Finding the strain along [11-20] under uniaxial stress at which WS2 (R3m) attains a chosen uniaxial stress

This section concerns the strain along [11-20] under uniaxial stress needed for the uniaxial stress of WS2 (R3m) to reach 2.693 GPa, within a tolerance of 0.300 GPa. I ran optB88-vdW calculations in CP2K at successive settings. Calculations can be carried out only at the following settings: -1.6, -0.8, +0.8 and +1.6 %.

I began at +1.6 % and obtained 3.327 GPa. Given that more stretching needs more tensile stress, and that the value so far was too high, the appropriate next setting was +0.8 %. At this setting I found 1.715 GPa. For the adjacent settings +0.8 % and +1.6 %, the results enclose 2.693 GPa but remain outside the tolerance. I found the closest agreement for +1.6 %, with 3.327 GPa. Linear interpolation between +0.8 % and +1.6 % suggests that the target corresponds to about +1.29 %.